**Target distance to the site's neighbours of WTe2 (sheet) and the corresponding share of Te replaced by Br**

At what share of Te replaced by Br does WTe2 (sheet) have a distance to the site's neighbours of 2.780 Å, within 0.010 Å? This is determined by calculation, using PBEsol in GPAW. Only the settings 0, 4.17, 6.25 and 12.5 % are available for calculation.

A first calculation at 0 % yields 2.803 Å. Because the first setting was at the edge of the range and its value was too high, the remaining settings all lie in one direction. 6.25 % follows and returns 2.735 Å. With the target bracketed by 0 % and 6.25 %, the next run was made at 4.17 %: 2.740 Å. The bracketing settings 0 % and 4.17 % are neighbours, and neither brings the result within tolerance of the target, which is 2.780 Å. Of the two, 0 % is closer, at 2.803 Å. A linear fit between them meets the target at approximately 1.5 %.